I looked for the biaxial strain in the (001) plane at which Pb5Te4S (I4/mmm) has a band gap of 0.440 eV, allowing 0.010 eV either way, using PBE in VASP. Please keep in mind that the runs are restricted to -1.5, -0.75, 0, +0.75 and +1.5 %.

The calculation at 0 %, the first of the series, gave 0.497 eV.

Since the value was too high and the direction was not yet known, I made a second run at −0.75 %, obtaining 0.445 eV.

As this is within the tolerance, no further runs were needed. The search took two runs in total.